This section determines, by MACE-MPA-0 calculations in MACE, the strain along [0001] under uniaxial stress that brings the volume per atom of Ga2In2AsP3 (R3m) to 24.564 Å³ within 0.040 Å³. Calculations are available only at the following settings: -3, -1.5, 0, +1.5 and +3 %.

At 0 % the calculation yields 24.460 Å³. The current result is too low, and stretching a crystal usually gives it more volume. The search therefore moves to +3 %. Result: 24.823 Å³. Assuming a straight line through the last two results, the target lies near +0.9 %. The run is made at the closest available setting, +1.5 %, and gives 24.638 Å³. No available setting meets the tolerance. The target 24.564 Å³ lies between the results for 0 % and +1.5 %, which are neighbouring settings, but neither result is close enough. The closer of the two is +1.5 %, with 24.638 Å³. Linear interpolation between the two results reaches the target at about +0.9 %.